Using GFN1-xTB in tblite 0.8.0, we searched for the strain along [111] under uniaxial stress that brings the transverse strain of Sn (diamond) to 0.63 %, with a tolerance of 0.06 %. The set of settings we were able to run comprises -2, -1, +1 and +2 % and nothing else.

Our starting point was −1 %, where the calculation gave 0.29 %.

The value obtained so far was too low, and since a crystal that is stretched in one direction usually shrinks across it, the search moved to −2 %, which gave 0.61 %. This lies within the tolerance, so the search ended here after two runs.